This search covers 12 crystals of three elements. The goal is a minimum direct gap of 3.325 eV, within 0.100 eV. Each candidate is calculated in turn with LDA in VASP 6.6.1. The following values of the volume per atom were calculated earlier. There is one per candidate.

| candidate | structure | volume per atom (Å³) |
|---|---|---|
| MgSiO3 | C2/m | 9.718 |
| AlInP2 | R3m | 22.384 |
| Mg3ZnSe4 | P4/mmm | 19.218 |
| HfTiO4 | P-4m2 | 9.954 |
| Na2NiO2 | Immm | 11.605 |
| In6AsP5 | P-4m2 | 25.241 |
| ScHF2 | P4/mmm | 15.171 |
| Zn5TeS4 | I-4m2 | 20.191 |
| MgCd2Se3 | Cc | 26.652 |
| NaTlF4 | R-3m | 12.797 |
| Hf4SO7 | P1 | 11.493 |
| Mg2SeS | R-3m | 18.250 |

Among crystals of three elements, a larger volume per atom usually goes with a smaller minimum direct gap. The search uses this to pick the next candidate.

First, MgSiO3 is calculated. It gives 4.995 eV.

The result is above the target. The next candidate should have a larger volume per atom. That is Mg2SeS, at 18.250 Å³, which gives 2.681 eV.

From a straight line through the last two results, the volume per atom should be about 15.875 Å³. ScHF2, with 15.171 Å³, is the nearest one left. It gives 2.744 eV.

The last result is too low. A smaller volume per atom should help, so NaTlF4 (12.797 Å³) is calculated. It gives 3.100 eV.

A linear estimate from the last two results points to a volume per atom near 11.297 Å³. The closest remaining candidate is Hf4SO7 (11.493 Å³). Its result is 3.277 eV.

This crystal reaches 3.325 eV within the tolerance. The search stops here.